PBEsol calculations in the unnamed code are used to find the strain along [0001] under uniaxial stress at which KSrCO3F (P-6m2) has a volume per atom of 15.94 Å³, to within 0.01 Å³. The available settings are -0.75, 0, +0.75 and +1.5 %, and no runs can be made at other values.

The first run, at 0 %, gives 15.85 Å³. The value so far is too low. Since stretching a crystal usually gives it more volume, the next setting is +1.5 %, which gives 16.02 Å³. Drawing a straight line through the last two results gives about +0.79 %. +0.75 % is the nearest setting and yields 15.94 Å³. This meets the target within the tolerance, and no further runs are needed.